### Searching among crystals that contain gallium for a chosen band gap

The question is which of 10 crystals that contain gallium has a band gap of 0.542 eV, to within 0.090 eV. Candidates are calculated one after the other with r2SCAN in VASP 6.6.1. The geometries used here come from an earlier relaxation with PBE. The following table gives the known mean atomic mass of each candidate.

<table>
<tr><th>candidate</th><th>structure</th><th>mean atomic mass (u)</th></tr>
<tr><td>AlGaS3</td><td>C2/m</td><td>38.58</td></tr>
<tr><td>Ga3In4As7</td><td>R3m</td><td>85.21</td></tr>
<tr><td>Ga6AsP5</td><td>R3</td><td>54.01</td></tr>
<tr><td>Al2Ga2AsP2N</td><td>Pm</td><td>43.04</td></tr>
<tr><td>AlGaIn2P4</td><td>P3m1</td><td>56.28</td></tr>
<tr><td>Zn2GaSi</td><td>Heusler</td><td>57.14</td></tr>
<tr><td>CrGaO3</td><td>R3c</td><td>33.94</td></tr>
<tr><td>Y4Sc2GaInN8</td><td>Pm</td><td>46.38</td></tr>
<tr><td>Sc4Al2GaInO12</td><td>R3</td><td>30.52</td></tr>
<tr><td>AlGa3</td><td>P4/mmm</td><td>59.04</td></tr>
</table>

Among crystals that contain gallium, a higher mean atomic mass mostly goes with a smaller value of the band gap, according to earlier results. The search uses this relation.

For the first candidate, AlGaS3, the band gap is 1.969 eV. Since the result is too high, a candidate with a higher mean atomic mass is chosen. Zn2GaSi has a mean atomic mass of 57.14 u and gives 0.000 eV. Fitting a straight line through the last two results points to a mean atomic mass of about 52.03 u. Ga6AsP5 is the closest candidate left, at 54.01 u, and gives 1.511 eV. The result is above the target. Moving to a higher mean atomic mass leads to AlGaIn2P4, whose mean atomic mass is 56.28 u. The calculation gives 1.037 eV. The search ends without a match. The results so far and the rule that guided the search put the mean atomic mass of the wanted crystal between 56.28 u and 57.14 u. None of the untried candidates falls in that range. The closest result was that of AlGaIn2P4, at 1.037 eV.